At which share of W replaced by Ta does the density of W (bcc) reach 19.13 g/cm³, within 0.10 g/cm³? Calculations with PET-OMAD-S in UPET 0.3.1 answer this. The available settings are 0, 12.5, 50, 87.5 and 100 %, and no others can be run.

Starting at 50 %, the calculation gives 18.33 g/cm³. Too low so far. To learn the direction, a second run is made at 87.5 %, giving 17.35 g/cm³.

A straight line through the last two runs reaches the target at about 19 %. The nearest available setting is 12.5 %, which gives 19.16 g/cm³. This result is close enough to the target, so no further run is needed.